## Finding the strain along [11-20] under uniaxial stress that gives BN (P6_3/mmc) a chosen volume per atom

The question here is which strain along [11-20] under uniaxial stress brings the volume per atom of BN (P6_3/mmc) to 8.48 Å³, with a tolerance of 0.01 Å³. The runs were done with LDA in GPAW 26.7.0. We can run the calculations at -1.5, -1, -0.5 and 0 %, and at no other settings.

At -1.5 %, the first result is 8.45 Å³. The current result is too low. We know that stretching a crystal usually gives it more volume, so we move to -1 %, and the value there is 8.48 Å³. This result is close enough to 8.48 Å³, so we stop here.